Screening crystals of space group C2 for a target band gap

Here we look for a crystal among 10 crystals of space group C2 with a band gap of 1.32 eV, within 0.20 eV, calculating the band gap with LDA in GPAW 26.7.0 candidate by candidate. The structures used here come from an earlier relaxation with r2SCAN. Each candidate's mean atomic mass is already available, as listed here.

\begin{tabular}{lr}
\hline
candidate & mean atomic mass (u) \\
\hline
NiCu4Sn & 72 \\
LuYSi2O7 & 39 \\
ZrSi2GeO8 & 29 \\
Ga3AsP2O12 & 30 \\
Sc2In2Sb3F3 & 74 \\
ZrSnO4 & 46 \\
Sc2In2P3F3 & 47 \\
Sc2In2As3F3 & 60 \\
Sc2In2N3F3 & 42 \\
CdGe2SnO7 & 44 \\
\hline
\end{tabular}

The choice here is guided by earlier results for crystals of space group C2, where a higher mean atomic mass has mostly come with a smaller band gap. A first calculation for Sc2In2Sb3F3 yields a band gap of 0.00 eV. That is below the target. Next comes Sc2In2As3F3, with a lower mean atomic mass of 60 u, and it gives 0.20 eV. To bring the value up, a crystal with a lower mean atomic mass is needed. Sc2In2P3F3, with a mean atomic mass of 47 u, gives 0.35 eV. Since the result is below the target, a crystal with a lower mean atomic mass comes next. LuYSi2O7, at 39 u, gives 4.60 eV. That is too high, so the next candidate has a higher mean atomic mass: ZrSnO4, with 46 u. It gives 2.55 eV. After five runs, the search ends without a match. The results so far and the rule that guided the search point to a mean atomic mass between 46 u and 47 u, but none of the untried candidates falls in that range. The closest result was that of Sc2In2P3F3, at 0.35 eV.